Goal: find the biaxial strain in its plane that gives GeSnSb4Te8 (single layer) an ionisation energy of 4.746 eV, to within 0.010 eV. Method: PBEsol in VASP 6.6.1. Runs are possible only at 0, +1, +2 and +4 %.

The search begins at 0 %, where the value is 4.683 eV. As the first run was made at an end of the range and fell short, there is just one direction left to explore. Trying +1 % gives 4.753 eV. The tolerance is met, and no further run is needed. Interpolated between runs: 4.746 eV at about +0.90 %.